For AlGa2P3 (P3m1), the strain along [0001] under uniaxial stress giving a mean nearest-neighbour distance of 2.348 Å (within 0.001 Å) is determined by PBEsol calculations in VASP. Calculations are available only at -2, -1, 0, +1 and +2 %.

A first run at +2 % gives 2.363 Å. The current value is too high, and stretching a crystal usually moves its atoms apart. The search therefore moves to 0 %, which yields 2.357 Å. A straight line through the last two runs reaches the target at about -3.0 %. The nearest available setting, -2 %, gives 2.336 Å. A straight line through the two latest results meets the target near -0.9 %, so -1 % is run next. It gives 2.348 Å. This lies within the tolerance, and the search is complete.